Search among crystals that contain tantalum for a target transverse speed of sound

Which of 14 crystals that contain tantalum has a transverse speed of sound of 3.83 km/s, within 0.05 km/s? Transverse speed of sound is calculated for one candidate at a time with PET-MAD-S 1.6 in UPET.

Mean atomic mass is already known for each candidate:

```
candidate          mean atomic mass (u)
LiTa2InN4 (I-4m2)                    67
ScTaInC (P3m1)                       88
TiTaS2 (Imm2)                        73
Ta4CN (P-3)                         125
Ti2TaMo3 (P4/mmm)                    94
TaWMoC2 (R3m)                        97
TaNbP2 (P-6)                         84
TaNbB2 (P4/mmm)                      74
TaC (NiAs type)                      96
TaNb3N4 (Pmm2)                       64
Ta4MoC5 (R-3m)                       88
Hf2TaSi3C6 (P3m1)                    58
TaW2Mo3 (P4/mmm)                    139
TaNbO3 (Cm)                          64
```

For crystals that contain tantalum, earlier results indicate that the transverse speed of sound is mostly lower where the mean atomic mass is higher. Candidates are selected accordingly. For TaWMoC2, the first candidate, the calculation gives 3.08 km/s. Below target. A candidate with a lower mean atomic mass is taken: TaNb3N4, mean atomic mass = 64 u, giving 4.22 km/s. Fitting a straight line to the last two points gives a mean atomic mass of about 75 u. TaNbB2, at 74 u, is the nearest match left. It yields 3.82 km/s. This is the crystal being searched for, and the search ends.